We calculate the minimum optical phonon frequency of 11 crystals of two elements one after another, with PET-MAD-S 1.6 in UPET, until one lands within 5.00 cm⁻¹ of 98.18 cm⁻¹. Earlier calculations supply the volumes per atom listed here for all candidates.

```
candidate  structure  volume per atom (Å³)
Si5C7             C2                   9.7
ScF3       ReO3 type                  16.4
SiGe3          P-4m2                  22.1
MgTe3        P-42_1m                  34.5
PtPb2       fluorite                  25.8
MoGe2         I4/mmm                  15.0
Ru11W            R32                  13.7
YMg2          P6/mmm                  26.5
Sn3N4          I-43d                  15.0
Si5Ge7            Pm                  21.6
SiGe2           Imm2                  21.9
```

Earlier results for crystals of two elements show a trend: as the volume per atom grows, the minimum optical phonon frequency mostly falls. This trend steers the choice of the next candidate.

1. The candidate MgTe3 goes first and gives 16.93 cm⁻¹.
2. Since the value is too low, we choose PtPb2, whose volume per atom is smaller at 25.8 Å³. Its result is 95.23 cm⁻¹.

The value falls within the tolerance, which makes this the crystal the search looks for.